## YSc2InN4 (I-4m2): matching a target in-plane stress by varying the biaxial strain in the (001) plane

The question was at which biaxial strain in the (001) plane the in-plane stress of YSc2InN4 (I-4m2) reached 5.155 GPa, within 0.700 GPa. We answered it with MACE-MPA-0+D3(BJ) calculations in MACE. The answer had to come from runs at -2, -1, +1 and +2 %. Those were the only settings allowed.

At -2 %, the first run gave -8.553 GPa. So far the result was too low. It is known that more stretching needs more tensile stress. That pointed to +1 % as the next setting. The run gave 3.717 GPa. That moved toward the target, but too little. We went further, to +2 %. It gave 7.101 GPa. Results for the neighbouring settings +1 % and +2 % bracketed the target of 5.155 GPa. Neither was close enough. The best was +1 %, with 3.717 GPa. A straight line between the two results hit the target at about +1.4 %. No setting was found.